We searched for the share of Ni replaced by Ag that brought the density of states near the Fermi level of FeNiPt2 (P4/mmm) to 0.786 states/eV per atom, to within 0.005 states/eV per atom, using WC calculations in SIESTA. The structures used here had first been relaxed with PBE. Only a fixed set of settings was available for the simulations: 0, 33.3, 66.7 and 100 %.

The search began at 0 %, which gave 0.893 states/eV per atom. An extreme setting opened the search and produced a value above the target. The next step therefore went the only way left, to 66.7 %, where the result was 0.847 states/eV per atom.

That step went the right way but not far enough, so the next run was at 100 %, further on. It gave 0.787 states/eV per atom. This matched 0.786 states/eV per atom closely enough, and the search was complete.